## Log: screening crystals of space group C2 that contain oxygen by band gap

Question for this entry: which of the 14 crystals of space group C2 that contain oxygen reaches a band gap of 4.496 eV (within 0.200 eV)? Each candidate gets its own PBE calculation in the unnamed code. From earlier calculations I already have the mean nearest-neighbour distance of each candidate:

| candidate | mean nearest-neighbour distance (Å) |
|---|---|
| CdSi2SnO7 | 1.731 |
| Ti3GeO8 | 1.789 |
| HfSi2GeO8 | 1.669 |
| SrCdAg4O4 | 2.126 |
| ZnSi2SnO7 | 1.712 |
| Mg2Zn3CdO6 | 2.006 |
| Sc4Se2SO3 | 2.270 |
| V2In2S3O3 | 2.147 |
| ZrWO5 | 1.890 |
| Nb2ZnCdO7 | 1.915 |
| ZrSi2O6 | 1.668 |
| Hf2GeO6 | 1.843 |
| Sc2B2S5O | 1.809 |
| LuYTa2O8 | 1.969 |

Among crystals of space group C2 that contain oxygen, a larger mean nearest-neighbour distance has mostly gone with a smaller band gap in earlier results, so I let that guide the choice.

1. First run: ZnSi2SnO7, with a band gap of 2.962 eV.
2. Below target. Next candidate: ZrSi2O6, mean nearest-neighbour distance 1.668 Å, which is smaller. It gives 5.164 eV.
3. The last two results point, along a straight line, to a mean nearest-neighbour distance near 1.681 Å. I ran HfSi2GeO8, whose mean nearest-neighbour distance is 1.669 Å, and got 4.381 eV.

This is within tolerance, so the search ends here after three runs.